Choosing from crystals that contain cobalt by density

Which of 12 crystals that contain cobalt has a density of 7.789 g/cm³, within 0.200 g/cm³? I calculated the density for one candidate at a time, using SevenNet-0 in SevenNet 0.13.0. For every candidate, the mean atomic mass is known in advance:

```
candidate   structure  mean atomic mass (u)
Co3Cu2          P-3m1                    61
TiFeCoPt         P4mm                    89
Ba2CoMoO6       Fm-3m                    53
Co2NiCu4Pt       P4mm                    78
MnCo2Ni          Pmm2                    58
Co3PtSi4           R3                    61
Li2CoGeO4        P2/m                    26
CoNiSiGe         P2_1                    55
Li3Co2CuO6       C2/m                    25
Co2Ni3Cu3        P4mm                    61
Al4Co2PtRu       Cmmm                    65
Co3Ag5Ru2       P-6m2                    92
```

Earlier results for crystals that contain cobalt show that those with a higher mean atomic mass mostly have a higher density. I used this to choose the candidates. I started with Co3Ag5Ru2. Its density comes out as 10.044 g/cm³. That is too high, so the next candidate has a lower mean atomic mass: Al4Co2PtRu, at 65 u. It gives 8.446 g/cm³. Too high. I moved to a lower mean atomic mass with Co3Cu2 (61 u), which gives 7.925 g/cm³. That meets the target of 7.789 g/cm³, and the search stops after three runs.